Question: at which biaxial strain in the (0001) plane does InSe (P6_3/mmc) reach a density of 5.35 g/cm³, to within 0.01 g/cm³? The answer comes from PBE+D3(BJ) calculations run in VASP. Runs exist for 0, +0.5, +1 and +1.5 % and for no other settings.

We start at 0 %, which gives 5.45 g/cm³. So far the result is too high. We know that stretching a crystal usually lowers its density, so the search moves to +0.5 %. That run gives 5.41 g/cm³. That moved toward the target but fell short, so we continue to +1 % and get 5.38 g/cm³. The last two points, joined by a straight line, hit the target at about +1.50 %. At +1.5 %, the nearest setting on offer, the result is 5.34 g/cm³. This is close enough to the target of 5.35 g/cm³, and the search ends after four runs.